In this exercise we ask at which biaxial strain in the (001) plane the minimum optical phonon frequency of C (diamond) reaches 1355.2 cm⁻¹, within 4.0 cm⁻¹. We answer the question with LDA calculations in SIESTA. Keep in mind that runs are available only at -2, -1, +1 and +2 %, so the answer has to be one of these values.

At +1 %, where we start, the calculation gives 1311.8 cm⁻¹. This is too low, and from a single run we cannot tell which way to go, so we make a second run at −2 %. It gives 1371.7 cm⁻¹.

Fitting a straight line through the last two runs, we expect the target at about −1.2 %, so the next run is at −1 %, the nearest possible setting. It gives 1352.7 cm⁻¹. The result is within the accepted tolerance, so we can stop.

For reference, all of these runs are collected in the following table in the order they were made.

```
strain (%)  min. optical phonon at Γ (cm⁻¹)
1                                    1311.8
−2                                   1371.7
−1                                   1352.7
```